The aim here is to find the biaxial strain in the (010) plane for which ReMo3S8 (Pmm2) has a density of states near the Fermi level of 0.31 states/eV per atom, to within 0.01 states/eV per atom. Calculations were carried out with SIESTA 5.4.2 at the LDA level. Structural relaxation had been carried out with r2SCAN+D3(BJ) before the present calculations. Runs are available at -1.6, -0.8, 0, +0.8 and +1.6 % and at no other settings.

A calculation at 0 % gives a value of 0.27 states/eV per atom. This is too low, and since a single run does not indicate which direction to take, a second run was performed at -0.8 %. It gives 0.25 states/eV per atom. A linear estimate based on the last two points places the target near +1.60 %. We therefore ran at +1.6 %, the closest setting available, and obtained 0.34 states/eV per atom. The last two values, joined by a straight line, point to about +0.80 %. Since +0.8 % is the closest available setting, it was used next and gives 0.31 states/eV per atom. This meets the target within the tolerance, and the search is therefore complete.